For Ag3SbS3 (R3c), at which biaxial strain in the (0001) plane does the minimum direct gap come to 0.860 eV within 0.008 eV? This is settled by PBEsol calculations in VASP 6.6.1. We can run at -2.4, -1.6, -0.8 and 0 % and at no other settings.

Starting at 0 %, the result is 0.969 eV. As the opening run used the end-most setting and the result was too high, the search can only go one way from here. -1.6 % gave 0.861 eV. That is within the tolerance of the target, so the search stops here after two runs.